The aim was to find the thickness of a film with (10-10) faces at which the density of states near the Fermi level of Pt2Si (P-62m) reached 0.244 states/eV per atom, within 0.007 states/eV per atom. Calculations with r2SCAN+rVV10 in VASP 6.6.1 were used to answer this. Structural relaxation had been done earlier with PBEsol, and those structures were used as input. Only the settings 5.6, 11.2, 16.9 and 22.5 Å were available for the runs.

Starting at 22.5 Å, the calculated value was 0.214 states/eV per atom.

The first run sat at one end of the range of settings and fell short of the target. With settings left on one side only, 11.2 Å was chosen next. It gave 0.246 states/eV per atom. The tolerance was met at this point, and the search ended.